**Finding the pressure at which Ba3ZrTi2O9 (Pmm2) reaches a target lattice parameter c**

The goal is a lattice parameter c of 4.119 Å for Ba3ZrTi2O9 (Pmm2), within 0.004 Å, by adjusting the pressure. The runs below were done with r2SCAN in VASP. The set of settings is fixed at 0, 1.5, 3 and 6 GPa, and runs outside that set are not possible.

The first run, at 0 GPa, gives 4.159 Å. The value so far is too high. Since pressure usually shortens the lattice parameters, the next setting to try is 3 GPa, which gives 4.117 Å. That counts as a match for the target, and the search is finished after two runs.